Finding the strain along [010] under uniaxial stress at which MgSnO2 (Imma) has the required band gap

At which strain along [010] under uniaxial stress does the band gap of MgSnO2 (Imma) reach 2.100 eV, within 0.020 eV? This is answered with HSE06@PBE calculations in GPAW. Structures used here come from an earlier relaxation with r2SCAN+D3(BJ). The accessible settings are limited to -3.6, -2.4, -1.2 and 0 %, and no intermediate values can be run.

Starting at 0 %, the result is 2.433 eV. With the first run at the end of the available range and its result too high, all remaining candidates lie on one side. -1.2 % is tried next and gives 2.322 eV. The last two runs, joined by a straight line, put the target near -3.6 %. -3.6 % is the closest available setting and gives 2.092 eV. The search is complete, since this value is within the tolerance.